# Screening crystals that contain gallium by minimum direct gap

Here is the search for a minimum direct gap of 3.1 eV, within 0.1 eV, among 13 crystals that contain gallium. The minimum direct gap was calculated for one candidate at a time, with rSCAN in VASP. For the geometries, I used structures that had been relaxed with PBE beforehand. The mean atomic mass of every candidate is already known and is listed below.

```
candidate             mean atomic mass (u)
LiGaSeS (I2_12_12_1)                  46.9
YGa2InN4 (Pmm2)                       49.9
AlGa3O6 (Cm)                          33.2
YGaInN3 (I4mm)                        52.6
LaGa2BiO6 (P4/mmm)                    58.3
AlGa2InSb4 (Pm)                       96.0
Sc2GaInO6 (P-6m2)                     37.0
AlGaCu2O4 (P-3m1)                     36.0
Al3Ga2As5 (R3m)                       59.5
ScGaO3 (P6_3/mmc)                     32.5
AlGaO3 (R32)                          28.9
GaInO3 (R3c)                          46.5
AlGa4P5 (I-4m2)                       46.1
```

I chose candidates with one trend in mind: in earlier results for crystals that contain gallium, those with a higher mean atomic mass tend to have a smaller minimum direct gap.

LiGaSeS was calculated first and gave a minimum direct gap of 2.8 eV. Since the result is below the target, I picked GaInO3, whose mean atomic mass is lower, at 46.5 u. It came out at 2.1 eV. The value for GaInO3 moved away from the target rather than towards it, a sign that the mean atomic mass alone doesn't decide things. Being below the target, this pointed towards a lower mean atomic mass, so I took AlGa3O6 next, with a mean atomic mass of 33.2 u, and got 3.1 eV. This crystal fits the target, so no further candidates needed checking.